From a set of 11 crystals that contain boron, a crystal with a volume per atom of 11.2 Å³ (tolerance 0.5 Å³) is sought. The calculations are carried out with PBEsol in VASP 6.6.1, for one candidate at a time.

The mean atomic mass of each candidate is already known and is listed below.

```
candidate         mean atomic mass (u)
In6BAs2P5 (I4mm)                    72
Ga2B2Sb3P (R3m)                     70
InPd6BBi (P-6)                     108
Ru2B3 (P6_3/mmc)                    47
In2B2AsP3 (R3m)                     52
AlInB6As4P4 (P1)                    39
Y2GaBSb4 (Pm)                       93
AlB2As3 (P3m1)                      46
MnMoB2O6 (R-3)                      27
AlBAs2 (P-4m2)                      47
AlB2P2N (Imm2)                      21
```

In earlier results for crystals that contain boron, those with a higher mean atomic mass have, for the most part, a larger volume per atom. The selection of candidates takes this into account.

For the first candidate, InPd6BBi, the calculation yields 15.4 Å³. Too high, so Y2GaBSb4 is tried next, with a lower mean atomic mass of 93 u. Its result is 26.2 Å³. The result for Y2GaBSb4 runs against the expected trend, moving away from the target. The mean atomic mass therefore offers only partial guidance, and the search continues. With the value too high, AlB2P2N is chosen next for its lower mean atomic mass of 21 u. The calculation returns 11.5 Å³. The result is within the tolerance, and the search ends with this crystal.